At which share of Ti replaced by Zn does TiRu (CsCl type) have a lattice parameter a of 3.0763 Å? Tolerance 0.0010 Å. Runs use PBE in VASP. We can compute at 0, 6.25, 12.5 and 25 % and at no other settings.

Started at 12.5 %. Result: 3.0712 Å.

Too low. One run does not show which way to go. Second run at 6.25 %: 3.0757 Å.

That is within the tolerance. We stop here.